## Screening of crystals of space group Pmmm that contain carbon by density

A density of 12.839 g/cm³, within 0.300 g/cm³, is the target of this search among 9 crystals of space group Pmmm that contain carbon. For each candidate, the density is obtained from a separate PBEsol calculation in Quantum ESPRESSO. For all candidates, the mean atomic mass is available in advance, as listed below.

\begin{tabular}{lr}
\hline
candidate & mean atomic mass (u) \\
\hline
TaNb3C4 & 63.5 \\
Ta5NbC6 & 89.1 \\
NbCr5C6 & 35.4 \\
Cr4CN3 & 32.8 \\
Si2SnCO8 & 26.2 \\
TaNbCr4C6 & 46.2 \\
Nb4CO3 & 54.0 \\
Ta3WC4 & 96.8 \\
Mn3In2Ru3C2 & 72.2 \\
\hline
\end{tabular}

Earlier results for crystals of space group Pmmm that contain carbon show that those with a higher mean atomic mass mostly have a higher density. This is used to guide the choice of candidates.

The first candidate is Ta3WC4, for which a density of 14.960 g/cm³ is obtained. This result is above the target, so a crystal with a lower mean atomic mass is taken next: Ta5NbC6, whose mean atomic mass is 89.1 u. It gives 13.522 g/cm³. The last result exceeds the target. A candidate with a lower mean atomic mass is therefore calculated: Mn3In2Ru3C2 (72.2 u), which yields 9.448 g/cm³. The search was concluded without a match after three runs. Based on the results obtained and the rule used to guide the search, the sought crystal is expected to have a mean atomic mass between 72.2 u and 89.1 u, but none of the untried candidates falls within this range. The closest result was obtained for Ta5NbC6, with 13.522 g/cm³.